Cu2HgI4 (I-42m): finding the biaxial strain in the (100) plane that gives the wanted volume per atom

At what biaxial strain in the (100) plane does Cu2HgI4 (I-42m) get a volume per atom of 33.001 Å³, within 0.070 Å³? Calculations with r2SCAN in VASP 6.6.1 answer that. Keep in mind that calculations could only be done for -2.4, -1.2, 0, +1.2 and +2.4 %.

Starting at 0 %, the result is 33.397 Å³.

Here the physics helps: stretching a crystal usually gives it more volume. With the current value too high, the search moves to −1.2 %, giving 33.046 Å³.

With that, the target is met within tolerance and no further runs are needed.